The task is to find the biaxial strain in its plane at which PdSeO3 (single layer) has a band gap of 1.30 eV, give or take 0.01 eV. We use LDA in Quantum ESPRESSO and try one setting after another. The geometry of each crystal was taken from a previous relaxation, which used PBEsol as its method. Only -1.5, 0, +1.5 and +3 % are available as settings for the runs, and any answer must be chosen from among them.

At +1.5 %, the starting point of the search, the result is 1.24 eV.

The value falls short of the target, but we need a second point to see the trend. At 0 % we obtain 1.16 eV.

A linear estimate from the last two runs points to roughly +2.6 %. The nearest setting we can use is +3 %, which gives 1.30 eV.

We have found the setting we were looking for: +3 % gives 1.30 eV, which meets the target of 1.30 eV after three runs.